Adjustment of the lattice parameter a of AlN (wurtzite) by variation of the share of Al replaced by Ga

For AlN (wurtzite), the share of Al replaced by Ga is to be found at which the lattice parameter a comes to 3.11 Å, with a tolerance of 0.01 Å. The runs are done with PBEsol in VASP. Runs may be carried out at 0, 25, 50, 75 and 100 %, and at no other settings.

A starting run at 75 % yields 3.16 Å. The result is too high, and the direction cannot be told from a single run. At 50 %, 3.15 Å is then found. The search is continued in the same direction, to 0 %. This gives 3.11 Å. Since the tolerance is satisfied, the search stops at this point, after three runs.